The target is a lattice thermal conductivity at 300 K of 6.1 W/(m K), within 0.3 W/(m K), among 10 crystals that contain calcium. The lattice thermal conductivity at 300 K is obtained for one candidate at a time from PET-OMAD-S calculations in UPET. The following table lists the Debye temperature of the candidates, taken from earlier calculations.

```
candidate  structure  elastic Debye temperature (K)
Ca2ZnN2       I4/mmm                          451.7
CaSe       rock salt                          322.8
CaCd2As2       P-3m1                          259.8
CaSnB2O6         R-3                          566.7
Ca2AsBr         R-3m                          260.0
Ca3SbN         Pm-3m                          435.4
CaCd3F8        Pm-3m                          335.0
CaWO4         I4_1/a                          305.4
Ca2MgTe3       P-3m1                          259.3
CaCdC2O6         R-3                          428.5
```

For crystals that contain calcium, earlier results indicate that the lattice thermal conductivity at 300 K is mostly higher where the Debye temperature is higher. The choice of the next candidate follows this. The search begins with CaCd2As2, which gives 2.3 W/(m K). Since the value is too low, a candidate with a higher Debye temperature follows, namely CaCd3F8 with 335.0 K. The calculation gives 3.0 W/(m K). The result lies below the target. Moving to a higher Debye temperature, the next candidate is CaCdC2O6, at 428.5 K, and it gives 3.2 W/(m K). This is too low, so a crystal with a higher Debye temperature is taken next: Ca2ZnN2, whose Debye temperature is 451.7 K. It gives 9.1 W/(m K). A straight line through the last two results puts the target at a Debye temperature of about 439.9 K. Of the remaining candidates, Ca3SbN comes nearest (435.4 K), and it gives 5.9 W/(m K). This crystal is the one looked for, and no further candidates need to be examined.